Among 14 crystals that contain zinc, the search looks for one with a minimum direct gap of 3.68 eV, within 0.20 eV. Each candidate is calculated separately with HSEsol in VASP 6.6.1. The crystal structures were relaxed beforehand with a different method, PBEsol.

For all candidates, the mean atomic mass is known beforehand:

```
candidate           mean atomic mass (u)
ZnSnBi2O6 (R3)                      69.8
Zn3BeSeS3 (P3m1)                    47.5
Zn3Te2Se (P3m1)                     88.4
Zn2TeSe (P-4m2)                     84.3
BaZnSO (Cmcm)                       62.7
Cu2ZnSnSe4 (I-42m)                  78.4
ZnCd3Se4 (P-43m)                    89.8
MgZn3SeS3 (P3m1)                    49.4
MgZnO2 (P-4m2)                      30.4
Zn2TeS (P3m1)                       72.6
ZnCdTeSe (Pmm2)                     96.1
NaZnP (P4/nmm)                      39.8
ZnP2O6 (Cc)                         24.8
HgZnTe2 (R3m)                      130.3
```

Among crystals that contain zinc, a higher mean atomic mass mostly goes with a smaller minimum direct gap, according to earlier results. This guides the choice of candidates.

1. For Zn3BeSeS3, the first candidate, the result is 3.08 eV.
2. The result is too low, so the next candidate has a lower mean atomic mass: NaZnP, with 39.8 u. It gives 1.75 eV.
3. Contrary to the rule of thumb, NaZnP lies further from the target, which shows that mean atomic mass alone does not decide. The search goes on. With the value too low, ZnP2O6 follows, with a lower mean atomic mass of 24.8 u. It yields 6.79 eV.
4. A straight line through the last two results puts the target at a mean atomic mass of about 34.1 u. Of the remaining candidates, MgZnO2 comes nearest, at 30.4 u, and gives 3.57 eV.

The result is close enough to the target, and the search stops at this crystal.